# Finding a target electron affinity among single layers

The task is to find, among 11 single layers, one with an electron affinity of 4.873 eV, to within 0.100 eV. Each candidate is calculated separately with MS2 in VASP 6.6.1. Before these calculations, the structures had been relaxed with another method, PBEsol. The following table collects the band gap of the candidates from earlier calculations.

| candidate | band gap (eV) |
|---|---|
| PbO | 2.8 |
| SnO | 3.2 |
| ZnCdBr4 | 4.0 |
| SrPSe3 | 2.8 |
| AlBN2 | 3.7 |
| CaZnBr4 | 3.9 |
| AlN | 3.2 |
| Sr2SbPSe6 | 2.1 |
| BiSbSe3 | 0.8 |
| ZnHgBr4 | 2.3 |
| Al3BN4 | 3.2 |

For single layers, previous results suggest a simple guide: where the band gap is larger, the electron affinity is mostly smaller. The candidates are picked with this in mind.

1. For Sr2SbPSe6, the first candidate, the calculated electron affinity is 4.157 eV.
2. That is too low, so the next candidate has a smaller band gap: BiSbSe3, with 0.8 eV. It gives 4.860 eV.

That is within the tolerance of the target, and this crystal is the one we wanted.